Which of 11 crystals of space group I4_1/amd has a maximum atomic spin moment of 0.70 μB, within 0.09 μB? The maximum atomic spin moment is calculated with PBE in Quantum ESPRESSO, one candidate at a time.

The following table collects the mean nearest-neighbour distance of the candidates from earlier calculations.

```
candidate	mean nearest-neighbour distance (Å)
VO2	1.9228
MnO2	1.8914
LiFeF4	1.8684
LiCoF4	1.8421
NiPt	2.6436
LiCrF4	1.8840
FeB	1.9678
V2ZnO4	1.9816
V2AlO4	1.8676
LiMnF4	1.8715
FeNi	2.5110
```

To choose among the candidates, we use what earlier results for crystals of space group I4_1/amd show: a larger mean nearest-neighbour distance mostly comes with a smaller maximum atomic spin moment.

1. For LiMnF4, the first candidate, the calculated maximum atomic spin moment is 3.19 μB.
2. Since the result lies above the target, we turn to a crystal with a larger mean nearest-neighbour distance. This is FeNi, at 2.5110 Å, and it gives 2.71 μB.
3. Because this is too high, we try NiPt, which has a larger mean nearest-neighbour distance (2.6436 Å), and obtain 0.75 μB.

The search ends with this crystal, after three runs.